**Searching crystals of space group R3m for a chosen density**

Which of 12 crystals of space group R3m has a density of 16.23 g/cm³, within 0.10 g/cm³? We calculate the density with PBE in VASP, one candidate at a time.

We already have the mean atomic mass for all candidates, as listed below.

| candidate | mean atomic mass (u) |
|---|---|
| GeSn3Te4 | 117.39 |
| GaO2 | 33.91 |
| ScInTeSe | 91.59 |
| MgS | 28.18 |
| CdGeAs2 | 83.72 |
| Ga2SeS3 | 52.43 |
| Pt2F | 136.39 |
| SnC3 | 38.69 |
| Na2Ru | 49.02 |
| CsCl | 84.18 |
| ZrSi7 | 35.98 |
| SiB2 | 16.57 |

For crystals of space group R3m, a higher mean atomic mass has mostly gone together with a higher density in earlier results, and this helps us decide which candidate to try.

First, we calculate GaO2. The result is 4.17 g/cm³. Too low. The next choice is Pt2F, with a higher mean atomic mass of 136.39 u, and it yields 16.22 g/cm³. The search ends here, as this crystal matches what we were looking for.